Among 11 crystals that contain indium, a crystal with an effective hole mass of 0.71 mₑ, within 0.07 mₑ, was sought by calculating the effective hole mass of one candidate after another with PBE in FLEUR.

Values of the band gap from earlier calculations are available for all candidates and are given in the table.

| candidate | band gap (eV) |
|---|---|
| Al2GaInSb4 (I-42m) | 0.4 |
| GdInN2 (R-3m) | 0.9 |
| Sc3In2N5 (R-3m) | 1.2 |
| InAgPCl (P3m1) | 0.8 |
| AlInO3 (R3c) | 2.3 |
| Sc4InN5 (R-3m) | 0.5 |
| CsInTeSe (Fmmm) | 1.5 |
| AlInO3 (R-3c) | 2.0 |
| AlInCu2O4 (P2/m) | 0.9 |
| KInS2 (R-3m) | 1.8 |
| Sc2InN3 (P-3m1) | 1.0 |

Earlier results for crystals that contain indium show that those with a larger band gap mostly have a larger effective hole mass, and this trend guided the choice.

For GdInN2, the first crystal calculated, the effective hole mass is 0.61 mₑ. As the value is below the target, Sc2InN3 is chosen next for its larger band gap of 1.0 eV, and it gives 0.41 mₑ. The value for Sc2InN3 departs from the expected trend, and the band gap is therefore not all that counts. Since the value falls short of the target, the next candidate is Sc3In2N5, whose band gap is larger at 1.2 eV. Its result is 0.42 mₑ. Too low a value calls for a larger band gap, so CsInTeSe, with 1.5 eV, follows and gives 0.57 mₑ. From the last two results, a linear estimate points to a band gap of about 1.8 eV. Among the crystals not yet calculated, KInS2 lies nearest, at 1.8 eV, and gives 0.72 mₑ. Its result meets the target of 0.71 mₑ within the tolerance, which identifies it as the crystal sought.